We search 11 crystals of space group P6_3/mmc that contain oxygen for a degree of spin polarisation near the Fermi level of 59.73 %, within 3.00 %, running PBEsol in VASP 6.6.1 on a single candidate at each step.

Earlier calculations give the volume per atom of each candidate, as listed below.

```
candidate  volume per atom (Å³)
MnInO3                   11.488
SmAgO2                   17.099
NaSmO2                   17.790
BaFeO3                   13.086
BaCoO3                   12.894
InFeO3                   11.180
LiSmO2                   15.767
NiAgO2                   11.096
KSmO2                    19.590
ScMnO3                   10.915
NaNiO2                   11.624
```

The choice follows a trend in earlier results for crystals of space group P6_3/mmc that contain oxygen: where the volume per atom is larger, the degree of spin polarisation near the Fermi level is mostly higher as well.

1. The first candidate is BaFeO3, with a degree of spin polarisation near the Fermi level of 99.98 %.
2. The result lies above the target. We move to a smaller volume per atom and take NiAgO2 (11.096 Å³), which yields 60.93 %.

This crystal matches the target of 59.73 %, so no further candidate is needed.